Finding the right share of S replaced by Se for a chosen volume per atom in Cd4TeS3 (Pmm2)

We look for the share of S replaced by Se that gives Cd4TeS3 (Pmm2) a volume per atom of 27.586 Å³, within 0.100 Å³. Each run is an r2SCAN calculation in VASP 6.6.1. Runs were possible at a fixed set of settings only. These were 0, 33.3, 66.7 and 100 %.

A first calculation at 100 % gives 30.397 Å³. With 33.3 %, the value is 28.505 Å³. This setting comes next because the first run, at one end of the range, gave a value that was too high. Only one side was left to try.

A linear estimate puts the target at roughly 1 %. We try 0 %, the nearest setting, and get 27.628 Å³. The target is reached at 0 %, where the result is 27.628 Å³.